Our target is an elastic constant C13 of 113.4 GPa, with a tolerance of 4.0 GPa. The candidates are 12 crystals that contain silicon. We compute their elastic constants C13 one by one with PET-OMat-S in UPET. We already know the formation energy for every candidate from earlier calculations. They are collected in the following table.

| candidate | formation energy (eV/atom) |
|---|---|
| HgRu2Si (P4/mmm) | -0.07 |
| Mg3AlSi8 (R-3m) | 0.09 |
| VGaSiC (P3m1) | 0.51 |
| VSi4C5 (P3m1) | -0.12 |
| ZrWSiN (R3m) | -0.44 |
| Si5PbC6 (P31m) | 0.08 |
| Ni5Pt3Si4 (P3m1) | -0.51 |
| Si2SnC3 (P3m1) | 0.23 |
| HgSiPN (P3m1) | 0.13 |
| ZrCoSi2 (P4/mmm) | -0.39 |
| Nb2VSi5Ge (I4mm) | -0.36 |
| Ni6SiGe2 (P-6) | -0.38 |

For crystals that contain silicon, earlier results link the formation energy to the elastic constant C13. A higher formation energy mostly comes with a lower elastic constant C13. The search follows this trend.

A first calculation for Si5PbC6 yields an elastic constant C13 of 44.7 GPa. This is too low. So we choose a crystal with a lower formation energy: ZrWSiN, with -0.44 eV/atom. It gives 170.5 GPa. The linear estimate gives a formation energy of -0.20 eV/atom. The best match left is VSi4C5, at -0.12 eV/atom. The calculation gives 78.1 GPa. From the last two points, a straight line predicts a formation energy of roughly -0.24 eV/atom. The nearest remaining crystal is Nb2VSi5Ge, with -0.36 eV/atom. It yields 89.4 GPa. We are below the target. We therefore move to a lower formation energy. The candidate ZrCoSi2 has -0.39 eV/atom and gives 94.9 GPa. Step one is to fix the range. By the search rule and the results so far, the formation energy of the wanted crystal lies between -0.44 eV/atom and -0.39 eV/atom. Step two is to compare the untried candidates with this range. No candidate falls within it. The closest result stays with ZrCoSi2, at 94.9 GPa.